**A crystal with a set linear thermal expansion coefficient at 300 K, sought among crystals of space group Fd-3m**

The task is to find, among 10 crystals of space group Fd-3m, a crystal whose linear thermal expansion coefficient at 300 K is 8.0 ×10⁻⁶/K, with a tolerance of 0.9 ×10⁻⁶/K. Each candidate is calculated in turn using PET-OMAD-S in UPET.

Earlier calculations give the Debye temperature for every candidate, as set out in the following table.

```
candidate  elastic Debye temperature (K)
SnS2                              298.63
LiZn                              348.00
ZrS2                              315.29
Nb                                221.34
HfS2                              258.26
NbW                               288.79
LiAl                              558.19
TaW                               252.37
VW                                301.16
LiGa                              330.25
```

Since earlier results for crystals of space group Fd-3m show the linear thermal expansion coefficient at 300 K mostly to be larger when the Debye temperature is higher, the candidates are chosen with this in mind. For the first candidate, SnS2, the linear thermal expansion coefficient at 300 K comes out at 1.4 ×10⁻⁶/K. Since the value falls short of the target, the next candidate should have a higher Debye temperature. This is LiZn, at 348.00 K, which yields 27.5 ×10⁻⁶/K. Assuming a straight line through the last two results gives an estimated Debye temperature of 311.11 K. Of the candidates still open, ZrS2, with 315.29 K, is closest. It gives 7.8 ×10⁻⁶/K. This crystal meets the requirement, and the search is complete.